Calculations with r2SCAN in VASP were used to find at which pressure the lattice parameter a of B6AsN5 (Cm) came to 10.0537 Å, within 0.0050 Å. Only the settings 0, 4, 8 and 12 GPa were open to calculation.

The search began at 0 GPa, where the calculation gave 10.0929 Å. The result up to this point was too high. Because pressure usually shortens the lattice parameters, the setting was changed to 8 GPa. This gave 10.0211 Å.

A linear estimate from the last two runs gave about 4.4 GPa, and the calculation was therefore made at 4 GPa, the nearest setting, yielding 10.0568 Å. The result lay within the tolerance around the target of 10.0537 Å, so no further run was made.